Goal: a lattice parameter c of 2.829 Å for TiSiO4 (Cmmm), within 0.002 Å, set by share of O replaced by F. All runs are PBE calculations in GPAW. The available settings are limited to 0, 6.25, 12.5 and 25 %. No other values can be run.

Run 1 is at 0 %: 2.812 Å. The opening run at the end of the available range fell short of the target. With one side excluded, 6.25 % is tried next. It gives 2.824 Å. Not far enough yet. A run further on, at 12.5 %, gives 2.828 Å. That meets the target within the tolerance. The search stops here after three runs.